We sought the pressure at which the mean nearest-neighbour distance of Cd3Cu3P4 (P-42m) reaches 2.400 Å, within 0.003 Å, using PBE calculations in SIESTA 5.4.2. The calculations are limited to 0, 2, 4, 6 and 8 GPa.

The starting point was 0 GPa, which gave 2.466 Å. So far the result is too high. It is known that pressure usually brings the atoms closer together. The search therefore moves to 4 GPa. There the value is 2.428 Å. The last run approached the target but did not reach it. The next run, further along at 6 GPa, yielded 2.413 Å. A linear estimate from the last two runs places the target near 7.7 GPa. We used the nearest available setting, 8 GPa, and obtained 2.398 Å. This lies within the tolerance of the target value. No further runs are needed.